Calculations with PBE+D3(BJ) in CP2K determine at which biaxial strain in the (11-20) plane the volume per atom of InSn (NiAs type) reaches 29.21 Å³ within 0.01 Å³. The accessible settings are limited to -1, -0.5, 0, +0.5 and +1 %.

We start at 0 %, which gives 29.14 Å³.
Because stretching a crystal usually gives it more volume, a value that is too low calls for +0.5 %. This gives 29.21 Å³.
This meets the target within tolerance, which ends the search.